Which of 10 bismuth-doped crystals has a change in volume per atom of 1.3 %, within 0.2 %? We calculated the change in volume per atom with PBEsol in Quantum ESPRESSO 7.5, one candidate at a time. Earlier calculations provide the distance to the site's neighbours for all candidates. The table lists them.

| candidate | crystal structure | defect | mean distance to neighbours (Å) |
|---|---|---|---|
| PtSn2 | fluorite | Bi-doped, cell of 24 atoms | 2.8876 |
| GeSnO4 | Cmmm | Bi-doped, cell of 24 atoms | 2.1716 |
| Y3ScO6 | R3 | Bi-doped, cell of 30 atoms | 2.3724 |
| Na2CdPb | F-43m | Bi-doped, cell of 32 atoms | 3.3374 |
| SiGeSn2 | R3m | Bi-doped, cell of 28 atoms | 2.7459 |
| TaNbN2 | P-6m2 | Bi-doped, cell of 48 atoms | 2.4099 |
| MgO | rock salt | Bi-doped, cell of 32 atoms | 2.3418 |
| Sr3HfTi2O9 | P-3m1 | Bi-doped, cell of 30 atoms | 2.1714 |
| Hf2Nb2CN3 | Pm | Bi-doped, cell of 32 atoms | 2.3785 |
| MoSi2 | P6_222 | Bi-doped, cell of 27 atoms | 2.7561 |

The choice of candidates followed a trend from earlier results for bismuth-doped crystals. In these, the change in volume per atom mostly falls as the distance to the site's neighbours rises.

We began with Bi-doped GeSnO4, which gives 6.8 %. The result exceeds the target. Bi-doped PtSn2, with its larger distance to the site's neighbours of 2.8876 Å, gives 1.2 %. This crystal meets the target of 1.3 %, and the search ends.